Calculations with PBEsol in GPAW were used to find the pressure at which the mean nearest-neighbour distance of NaH (rock salt) is 2.3055 Å, within 0.0100 Å. Only 0, 3, 6 and 12 GPa can be run, and nothing in between.

I began at 0 GPa and got 2.3890 Å. The value so far is too high. Since pressure usually brings the atoms closer together, the next setting to try is 3 GPa, which gives 2.3105 Å. That is close enough to 2.3055 Å to be within the tolerance, so no further runs are needed.